Which share of S replaced by Se brings the volume per atom of ZnS (rock salt) to 18.767 Å³, within 0.100 Å³, was established by successive MACE-MPA-0 calculations with MACE 0.3.16. Calculations are available only at 0, 16.7, 50, 83.3 and 100 %, so the search is confined to these settings.

At 100 %, the initial run yields 19.233 Å³.
With the first run placed at one end of the range of settings and its result too high, the remaining candidates all lay on one side, and the following run, at 83.3 %, gave 18.793 Å³.
This is close enough to the target of 18.767 Å³, and the search ended after two runs.